Calculations with PBEsol in VASP are used to find the pressure at which the volume per atom of ScCu3Se3 (R-3) comes to 17.215 Å³, allowing a deviation of 0.200 Å³. It should be understood that results can be obtained solely at 0, 5, 10 and 15 GPa.

The search begins at 10 GPa, where the value obtained is 16.018 Å³. The next run uses 5 GPa and gives 16.800 Å³. This setting was chosen because the value so far was too low, and pressure lowers the volume per atom.

According to a straight line through the last two points, the target lies at about 2.3 GPa. Of the available settings, 0 GPa is nearest. It yields 17.829 Å³. For the neighbouring settings 0 GPa and 5 GPa, the results lie on either side of the target of 17.215 Å³. Neither is close enough to it. A linear estimate puts the target at about 3.0 GPa, and the closest of the available settings is 5 GPa, which gives 16.800 Å³.